# Finding the biaxial strain in the (010) plane that gives Si15Ge (Amm2) the wanted minimum direct gap

Question: at which biaxial strain in the (010) plane does Si15Ge (Amm2) reach a minimum direct gap of 1.82 eV, to within 0.01 eV? The answer comes from PBE0@PBE calculations run in GPAW. Before these calculations, all structures had been relaxed with r2SCAN. We only have calculations at 0, +0.5, +1 and +1.5 %, so those are the settings to choose from.

We start at 0 %, which gives 1.88 eV. An extreme setting was tried first. The value there is too high. Only one direction is left open. Setting +0.5 % is run next. It yields 1.87 eV.

The direction was right, the distance not yet. The next run, at +1.5 %, gives 1.75 eV. Drawing a straight line through the last two results puts the target near +0.92 %. The nearest setting we can use is +1 %, with a result of 1.81 eV. That is within the tolerance, so the search stops here.

To keep track, the runs above are listed again in the table, in the same order in which they were made.

| strain (%) | minimum direct gap (eV) |
|---|---|
| 0 | 1.88 |
| 0.5 | 1.87 |
| 1.5 | 1.75 |
| 1 | 1.81 |